## Finding the share of Cl replaced by I that gives CsCl (CsCl type) a chosen volume per atom

Using PBEsol in Quantum ESPRESSO 7.5, we look for the share of Cl replaced by I that gives CsCl (CsCl type) a volume per atom of 43.405 Å³, within 0.600 Å³. We are restricted to the settings 0, 25, 50, 75 and 100 %, since these are the only ones for which calculations can be run.

Starting at 25 %, we find 37.266 Å³.

The value is too low. Since one run alone does not show which way to go, we make a second at 75 %, which gives 43.249 Å³. With this result inside the tolerance, the search is complete. It took two runs.